Searching among crystals of space group I-4 for a given mean nearest-neighbour distance

The search concerns 11 crystals of space group I-4, and the goal is a mean nearest-neighbour distance of 2.419 Å, within 0.050 Å. With PBEsol in SIESTA, the candidates are calculated one at a time.

The table below lists the mean atomic mass of each candidate, which is already known.

| candidate | mean atomic mass (u) |
|---|---|
| AlGaHgTe4 | 115.38 |
| GaInCdSe4 | 87.55 |
| NbPS4 | 42.02 |
| GaInCu2Se4 | 78.44 |
| BPO4 | 17.63 |
| NaAgRe2O8 | 52.61 |
| Ga4SiGeSe2 | 67.19 |
| CdHg4Te4Se | 150.41 |
| Mg2SiGeP4 | 34.15 |
| NaH2N | 9.75 |
| GaCuHg2Te4 | 130.61 |

Within crystals of space group I-4, earlier results show the mean nearest-neighbour distance mostly rising as the mean atomic mass does, so that a higher mean atomic mass points to a larger mean nearest-neighbour distance. This guides the selection.

The first candidate is NaAgRe2O8, whose mean nearest-neighbour distance comes out at 1.872 Å. Being too low, the value points to a higher mean atomic mass. Accordingly, AlGaHgTe4 (115.38 u) is calculated next, giving 2.665 Å. According to a straight line through the two most recent results, the target corresponds to a mean atomic mass of about 95.91 u. Of the crystals not yet calculated, GaInCdSe4, with 87.55 u, lies nearest, and it gives 2.509 Å. A straight line through the last two results puts the target at a mean atomic mass of about 71.49 u. Of the crystals left, Ga4SiGeSe2 comes nearest, at 67.19 u, and gives 2.447 Å. That matches the target of 2.419 Å within the tolerance, so this is the crystal that was looked for.